## Crystals that contain copper: selection by band gap

Which of 9 crystals that contain copper has a band gap of 1.503 eV, within 0.050 eV? The band gap is calculated for one candidate at a time with LDA+U in VASP 6.6.1.

The table below lists the volume per atom for each candidate, taken from earlier calculations.

| candidate | volume per atom (Å³) |
|---|---|
| Cu2WSe2S2 (Fmm2) | 21.0 |
| GaCuS2 (R-3m) | 18.4 |
| AlCuS2 (R-3m) | 17.8 |
| Al2CuAsSe2 (I-4m2) | 21.4 |
| CuAgHgSnSe4 (I-4) | 24.9 |
| Al2CuAsTe2 (I-4m2) | 25.0 |
| AlGa2Cu3S6 (C2/m) | 18.2 |
| CdCuAgSnSe4 (I-4) | 24.8 |
| Al2GaCu3S6 (C2/m) | 18.0 |

Among crystals that contain copper, a larger volume per atom has mostly gone with a smaller band gap in earlier results, and the choice is guided by this.

1. Starting with Al2CuAsSe2, one obtains 1.067 eV.
2. The value lies below the target, so GaCuS2, whose volume per atom of 18.4 Å³ is smaller, is calculated next, giving 0.557 eV.
3. Against expectation, the result for GaCuS2 is further off, and the volume per atom alone cannot be relied upon. With the result below the target, AlCuS2 follows, having a volume per atom of 17.8 Å³, which is smaller. Its result is 1.478 eV.

As the value meets the target of 1.503 eV within the tolerance, the search ends with this crystal.